### In search of the right biaxial strain in the (0001) plane: the volume per atom of Al8Te4Se3S (P3m1)

Calculations with PBE+D3(BJ), performed in GPAW 26.7.0, are used to locate the biaxial strain in the (0001) plane at which Al8Te4Se3S (P3m1) has a volume per atom of 26.929 Å³, within 0.070 Å³. Within this study, a crystal can be computed at -3.6, -2.4, -1.2 and 0 % only.

The search begins at -2.4 %, where the result is 25.972 Å³. It is well established that stretching a crystal usually gives it more volume. As the current result was too low, the setting -1.2 % was the sensible next choice, and it returned 26.440 Å³. Drawing a straight line through the last two points places the target near +0.1 %. The run is made at 0 %, the nearest possible setting, and returns 26.901 Å³. The value is acceptably close to 26.929 Å³, and no further runs are required.